## Which biaxial strain in the (010) plane yields the wanted volume per atom for Ti2NbMoO8 (C2/m)

The volume per atom of Ti2NbMoO8 (C2/m) should come to 10.57 Å³, within 0.01 Å³. The biaxial strain in the (010) plane that achieves this is sought with PBEsol in VASP. Runs are possible only at -3, -2, -1 and 0 %.

The first run, at 0 %, gives 10.87 Å³. Because stretching a crystal usually gives it more volume, a value that is too high calls for a move toward −1 %. There the result is 10.76 Å³. Drawing a straight line through the last two results puts the target at about −2.7 %. The run at −3 %, the nearest setting, gives 10.57 Å³. This lies within the tolerance. Done in three runs.